Goal of this workflow: among 15 crystals that contain palladium, find one whose maximum atomic spin moment is within 0.09 μB of 0.71 μB. The candidates are calculated one at a time in SIESTA 5.4.2 at the PBE level.

Here is the density of states near the Fermi level for each candidate, as found in earlier calculations.

| candidate | DOS within 0.2 eV of the Fermi level (states/eV per atom) |
|---|---|
| Mn2PdPt (Pmmm) | 0.4 |
| FePd (CsCl type) | 1.4 |
| Fe2CoPd (Cmmm) | 0.9 |
| FePd3 (Pmmm) | 0.7 |
| Ni3Pd (P-6m2) | 2.1 |
| CoPd3Ge2 (Amm2) | 1.0 |
| Co3Pd (R-3m) | 1.1 |
| Fe2CoPd (P4/mmm) | 0.6 |
| Mn2CoPdSb2 (R3m) | 0.5 |
| MnFeCo3Pd3 (P4mm) | 0.9 |
| MnNi6Pd (P4/mmm) | 1.3 |
| Fe3PdPt (P4mm) | 0.7 |
| FePd2Pt (Pmmm) | 0.9 |
| FePd3 (Pmmn) | 0.6 |
| Co5Pd3 (P-6m2) | 1.1 |

Among crystals that contain palladium, a higher density of states near the Fermi level has mostly gone with a smaller maximum atomic spin moment in earlier results, and the search uses this to choose candidates.

Our first calculation is for CoPd3Ge2, with a result of 1.68 μB. The result is above the target. Next is FePd, whose density of states near the Fermi level is higher at 1.4 states/eV per atom, and it comes out at 3.20 μB. With FePd, the result moved away from the target. The density of states near the Fermi level is a useful guide here, but not a complete one. We need to come down, so we try Ni3Pd, whose density of states near the Fermi level of 2.1 states/eV per atom is higher. The calculation gives 0.75 μB. This is the crystal we were looking for, and the search ends here.